We ask at which pressure the mean nearest-neighbour distance of Zr3HfN4 (P-3m1) reaches 2.2542 Å, within 0.0020 Å. PBEsol calculations in VASP answer this. Calculations are available only at 0, 4, 8 and 12 GPa.

The search begins at 0 GPa, with a result of 2.2652 Å. The value so far is too high. Since pressure usually brings the atoms closer together, the next run uses 8 GPa. It gives 2.2445 Å. Drawing a straight line through the last two results points to about 4.3 GPa. At the nearest setting, 4 GPa, the result is 2.2545 Å. This value is close enough to 2.2542 Å. The search is complete after three runs.